In this exercise, the strain along [0001] under uniaxial stress is varied until the transverse strain of GeSn (wurtzite) equals -0.366 % within 0.040 %. The values are calculated with LDA using CP2K 2026.2. Calculations are available only at the following settings: -2.4, -1.2, +1.2 and +2.4 %.

Starting at -2.4 %, we obtain 0.410 %. Because a crystal that is stretched in one direction usually shrinks across it, a result that is too high tells us on which side of the current setting to look. The next run uses -1.2 % and yields 0.203 %. A straight line through the last two runs reaches the target at about +2.1 %. The nearest available setting is +2.4 %, which gives -0.373 %. With -0.373 % at +2.4 %, the target is met. The search required three runs.

The runs described above are collected in the following table, in the order in which they were carried out.

```
strain (%)  transverse strain (%)
-2.4                        0.410
-1.2                        0.203
2.4                        -0.373
```